## Biaxial strain in the (010) plane required for a target minimum optical phonon frequency in NbV (Cmmm)

At which biaxial strain in the (010) plane does the minimum optical phonon frequency of NbV (Cmmm) reach 148.05 cm⁻¹, within 1.00 cm⁻¹? This is answered with PBE calculations in VASP. The available settings are limited to -2.4, -1.2, 0, +1.2 and +2.4 %.

The first run, at 0 %, gives 140.77 cm⁻¹.
Since the value is too low and a single run gives no direction, the next run is at +2.4 %. Result: 153.93 cm⁻¹.
A straight line through the last two runs reaches the target at about +1.3 %. The nearest available setting, +1.2 %, gives 147.52 cm⁻¹.
The target is 148.05 cm⁻¹, and this result is within tolerance. The search ends after three runs.